Setting the volume per atom of Li2CN2 (I4/mmm) through the pressure

The pressure is sought at which the volume per atom of Li2CN2 (I4/mmm) reaches 11.7 Å³, within 0.1 Å³. This is answered by calculations with rSCAN in GPAW 26.7.0. No settings other than 0, 3, 6 and 9 GPa can be used for the runs.

First, 6 GPa is tried. It gives 10.6 Å³. The present value is too low. The side to search is set by a known relation: pressure lowers the volume per atom. Accordingly 3 GPa is used. It yields 11.1 Å³. By a linear estimate, about −0.6 GPa is needed. This is rounded to 0 GPa. There, 11.7 Å³ is obtained. The result is close enough to 11.7 Å³, and the search is complete.

All runs described above are listed below in the order in which they were made.

\begin{tabular}{lr}
\hline
pressure (GPa) & volume per atom (Å³) \\
\hline
6 & 10.6 \\
3 & 11.1 \\
0 & 11.7 \\
\hline
\end{tabular}